We seek the share of O replaced by Se at which Ta2O5 (Cmmm) has a lattice parameter a of 3.7931 Å (tolerance 0.0070 Å). The lattice parameter a is calculated with PBEsol, using the unnamed code. We may carry out runs at 0, 2, 3.33 and 5 % and at no intermediate or additional settings.

Starting at 5 %, the calculation gives 3.7785 Å.

Since the first run was already at an end of the range and came out too low, all remaining settings lie on one side. 3.33 % is next and gives 3.8120 Å.

No setting meets the tolerance. The neighbouring settings 3.33 % and 5 % give results either side of the target of 3.7931 Å, but neither lies close enough. The nearer is 5 %, with 3.7785 Å, and a straight line between the two results reaches 3.7931 Å at about 4.3 %.